Screening crystals of space group Cmc2_1 for a target Young's modulus

Among 13 crystals of space group Cmc2_1, we want one with a Young's modulus of 42 GPa, accepting a deviation of up to 10 GPa. The candidates are run one by one with MACE-MPA-0 in MACE 0.3.16. Below are the values of volume per atom for all candidates, as obtained in earlier calculations.

```
candidate  volume per atom (Å³)
ZrHf3Si4                  17.15
Ti2SN2                    18.48
ZrMo2N3                   11.00
WMo2N3                     9.93
Sc2HfO5                   13.72
Mg2CdSe2S                 26.81
RuMo2N3                    9.82
ScIn2N3                   15.57
ZrTa3Si4                  15.72
TaNb2N5                   13.11
AlGa2N3                   11.36
Si3SnC2                   14.62
AlIn2N3                   14.02
```

Earlier results for crystals of space group Cmc2_1 show that those with a larger volume per atom mostly have a lower Young's modulus. We use this to guide the choice of candidates.

A first run for ZrMo2N3 yields 316 GPa. The target lies lower, so we went to a crystal with a larger volume per atom: ZrHf3Si4, at 17.15 Å³, which gives 256 GPa. That is too high, so the next candidate should have a larger volume per atom. We chose Mg2CdSe2S, whose volume per atom is 26.81 Å³, and it gives 44 GPa. That matches the target of 42 GPa within the tolerance, and the search ends after three runs.